Among 14 crystals of four elements, a crystal with an effective electron mass of 0.69 mₑ, within 0.03 mₑ, is sought. Each effective electron mass comes from a TASK calculation in GPAW 26.7.0, done one candidate after another. r2SCAN was used beforehand to relax the crystal structures.

Values of the band gap from earlier calculations are collected below for all candidates.

| candidate | band gap (eV) |
|---|---|
| HfTiPt2S8 (C2/m) | 0.701 |
| Ca2ScTaO6 (Fm-3m) | 4.401 |
| AlAgSiSe4 (I-4) | 3.177 |
| LiMg2InS4 (I-42m) | 4.354 |
| Ga2CdSnAs4 (I-42m) | 0.711 |
| MgCdSeS (Pmm2) | 3.292 |
| SiGe2SnO8 (Pm) | 3.415 |
| Ba2TiPbO6 (Fm-3m) | 2.186 |
| ZnCdSn2As4 (I-4) | 0.565 |
| Sc2AlInN4 (P4mm) | 0.927 |
| AgCNO (R3m) | 3.505 |
| Tl3AsSe2S (Cm) | 1.733 |
| Ga2CdGeAs4 (I-42m) | 0.932 |
| SrCaHf2O6 (Imm2) | 5.578 |

The choice is guided by earlier results for crystals of four elements: those with a larger band gap mostly have a larger effective electron mass.

First, MgCdSeS is calculated, giving 0.26 mₑ. Since the result is too low, SrCaHf2O6 is chosen for its larger band gap (5.578 eV). It gives 0.70 mₑ. With the target of 0.69 mₑ met within the tolerance, this crystal is the one that was looked for.